This section searches 14 crystals of space group P-43m for an elastic constant C12 of 69 GPa, within 6 GPa. Each candidate is calculated in turn with SevenNet-l3i5 in SevenNet.

Earlier calculations give the volume per atom for every candidate. They are listed below.

```json
[
  {"candidate": "Ga4P3N", "volume per atom (Å³)": 18.14},
  {"candidate": "Si7Sn", "volume per atom (Å³)": 22.05},
  {"candidate": "Rb4MoS4", "volume per atom (Å³)": 34.99},
  {"candidate": "GaIn3N4", "volume per atom (Å³)": 14.93},
  {"candidate": "Ge7C", "volume per atom (Å³)": 21.00},
  {"candidate": "SiSn3C4", "volume per atom (Å³)": 14.71},
  {"candidate": "Mo3SiC4", "volume per atom (Å³)": 12.12},
  {"candidate": "Si7C", "volume per atom (Å³)": 17.91},
  {"candidate": "Al4P3N", "volume per atom (Å³)": 17.71},
  {"candidate": "GaAl3N4", "volume per atom (Å³)": 10.89},
  {"candidate": "Hf4H7O", "volume per atom (Å³)": 9.53},
  {"candidate": "Na3NbS4", "volume per atom (Å³)": 41.27},
  {"candidate": "TiAl3N4", "volume per atom (Å³)": 11.19},
  {"candidate": "Zn3CdO4", "volume per atom (Å³)": 13.46}
]
```

For crystals of space group P-43m, earlier results link volume per atom and elastic constant C12. A higher value of one mostly comes with a lower value of the other. The choice of candidates follows this. TiAl3N4 is calculated first. It gives 125 GPa. Too high a value calls for a larger volume per atom. The next candidate is Ge7C, at 21.00 Å³. The result is 52 GPa. A linear estimate gives about 18.72 Å³ for the volume per atom. Among the remaining crystals, Ga4P3N at 18.14 Å³ is nearest. It gives 72 GPa. The target of 69 GPa is reached within the tolerance. This crystal is the answer, found after three runs.